Target: density of TaZn2 (P6_3/mmc) equal to 11.46 g/cm³ ± 0.03 g/cm³, varying the biaxial strain in the (0001) plane. Method: PBE, run in VASP 6.6.1. Only the settings -1, 0, +1 and +2 % can be computed.

Run 1: at 0 %, result 11.52 g/cm³. The current result is too high, and stretching a crystal usually lowers its density. The search therefore moves to +2 %. Result: 11.21 g/cm³.

The target lies between the results at 0 % and +2 %, so the next run is at +1 %, between the two. It gives 11.36 g/cm³. Between the neighbouring settings 0 % and +1 % the result passes 11.46 g/cm³, yet both results lie outside the tolerance. The best available setting is 0 %, giving 11.52 g/cm³. A linear estimate puts the target at roughly +0.4 %.